Sought among 11 crystals that contain germanium: an estimated Vickers hardness of 4.4 GPa, within 0.6 GPa. Candidates are calculated one at a time with PET-MAD-S 1.6 in UPET.

Earlier calculations give the bulk modulus of each candidate:

```
candidate  structure  bulk modulus (GPa)
GeSn5C4         Imm2                 106
Si2Ge3Sn3         Cm                  54
Si6GeSn           Cm                  78
Ge5SnN8           Pm                 156
GeSn5N8         R-3m                 188
SiGe3Sn2          Cm                  56
GeSn2C         P-4m2                  80
Si2Ge3Sn          Cc                  68
Si4GeC5         P3m1                 203
Si5GeSnC5         Pm                 168
SiGeSn2          R3m                  50
```

For crystals that contain germanium, earlier results link a higher bulk modulus mostly to a higher estimated Vickers hardness. The choice of candidates follows this. GeSn2C first. Its estimated Vickers hardness comes out as 5.6 GPa. The value is above the target, so the next candidate has a lower bulk modulus. This is Si2Ge3Sn (68 GPa), which gives 6.1 GPa. For Si2Ge3Sn the value went the wrong way, so bulk modulus is not the only factor. Continuing. Since the value is too high, a candidate with a lower bulk modulus is chosen, namely Si2Ge3Sn3 (54 GPa). The calculation gives 4.4 GPa. Match found after three runs: this crystal meets 4.4 GPa within tolerance.